For Cs2O (R-3m), the biaxial strain in the (0001) plane is sought at which the volume per atom equals 38.06 Å³ to within 0.08 Å³. The runs were made in UPET with PET-OMat-S. Calculations can be carried out only at the following settings: -3, -2, -1 and 0 %.

A first run was made at 0 %, giving 39.15 Å³. The value obtained so far is too high. Since stretching a crystal usually gives it more volume, the next run is made with -1 %, which gives 38.62 Å³.

According to a straight line through the last two points, the target lies at about -2.1 %. A run at the nearest setting, -2 %, yielded 38.11 Å³. This agrees with the target of 38.06 Å³ within the tolerance. The search is therefore completed, after three runs.